Search among crystals of space group Pm-3m that contain tin for a crystal with a prescribed density

It was to be determined which of 9 crystals of space group Pm-3m that contain tin has a density of 3.15 g/cm³ within 0.10 g/cm³. Candidates were calculated one after the other using GPAW at the PBE level.

The table below gives the previously known mean atomic mass of each candidate.

```
candidate,mean atomic mass (u)
Mg8SiSn3,48.22
Sr3SnO,79.51
Sn4Sb3As,114.38
SnPb3SeS3,114.43
Sn4Se3S,92.98
Ca3SnO,50.99
ScGe4Sn3,86.45
Sc3SnC,53.12
Fe3SnC,59.65
```

Among crystals of space group Pm-3m that contain tin, a higher mean atomic mass has mostly been found together with a higher density in earlier results. The choice of the next candidate is guided by this. The first candidate was Sn4Se3S, for which a density of 5.71 g/cm³ was obtained. The value exceeds the target. Accordingly, Ca3SnO, whose mean atomic mass is lower at 50.99 u, was calculated next and yielded 3.71 g/cm³. Since the last result was too high, a candidate with a lower mean atomic mass was taken. For Mg8SiSn3 (48.22 u), 3.21 g/cm³ was obtained. This crystal is therefore the one that was sought, and the search is ended.